Which pressure brings the lattice parameter a of GaB5P2N4 (Cm) to 14.648 Å? We accept results within 0.005 Å. Each run is done with VASP at the PBE+D3(BJ) level. Only the settings 0, 0.5, 1 and 2 GPa are available for runs.

We start at 0 GPa. The result is 14.635 Å.

The opening run used one end of the settings. Its value is below what we want. Only the settings on one side can help now. With 0.5 GPa, the result is 14.658 Å.

0 GPa and 0.5 GPa are neighbours among the available settings. Their results bracket the target of 14.648 Å. Neither result is close enough. The better of the two is 0.5 GPa, which gives 14.658 Å. On a straight line between them, the target would sit at about 0.28 GPa.